**Screening crystals of four elements for a target minimum direct gap**

Target minimum direct gap 3.320 eV, tolerance 0.090 eV, among 8 crystals of four elements. Calculations one candidate at a time, PBE in VASP.

Candidates and their mean nearest-neighbour distance from prior calculations:

```
candidate   structure  mean nearest-neighbour distance (Å)
Zr4Co4Sb3P      P-43m                                2.577
La2MgTiO6         R-3                                2.067
Cs2CdHgCl6      Fm-3m                                2.892
Sr2ZrSnO6        Amm2                                2.221
MgAl2SiO6       P-6m2                                1.802
Mg2ZnCdS4        P4mm                                2.580
BeCdSi2P4         I-4                                2.275
SrHgTeO          Cmcm                                2.543
```

For crystals of four elements, mean nearest-neighbour distance and minimum direct gap have mostly moved in opposite directions in earlier results: a larger mean nearest-neighbour distance, a smaller minimum direct gap. Candidates are picked accordingly.

Run 1: Cs2CdHgCl6. Result 0.476 eV. Being below the target, this result points to a crystal with a smaller mean nearest-neighbour distance. La2MgTiO6, whose mean nearest-neighbour distance is 2.067 Å, gives 3.267 eV. This crystal meets the target within tolerance, found after two runs. End of search.